### A target c-axis thermal expansion coefficient at 300 K among crystals with the hcp structure

Which of 12 crystals with the hcp structure has a c-axis thermal expansion coefficient at 300 K of 50.39 ×10⁻⁶/K, within 1.00 ×10⁻⁶/K? We calculated the c-axis thermal expansion coefficient at 300 K for one candidate at a time with PET-OMAD-S in UPET. From earlier calculations, the candidates have the following shear moduli:

| candidate | shear modulus (GPa) |
|---|---|
| Sr | 6 |
| Os | 238 |
| Ir | 179 |
| Pb | 8 |
| Lu | 27 |
| Ru | 192 |
| Ag | 41 |
| Tc | 103 |
| Mg | 20 |
| Na | 3 |
| Be | 134 |
| Re | 131 |

Among earlier results for crystals with the hcp structure, those with a higher shear modulus mostly have a smaller c-axis thermal expansion coefficient at 300 K, which guides the choice here.

The first candidate is Mg, with a c-axis thermal expansion coefficient at 300 K of 25.81 ×10⁻⁶/K.

That is too low, so next is a crystal with a lower shear modulus: Na, at 3 GPa. It gives 49.74 ×10⁻⁶/K.

This crystal matches the target of 50.39 ×10⁻⁶/K, and the search stops.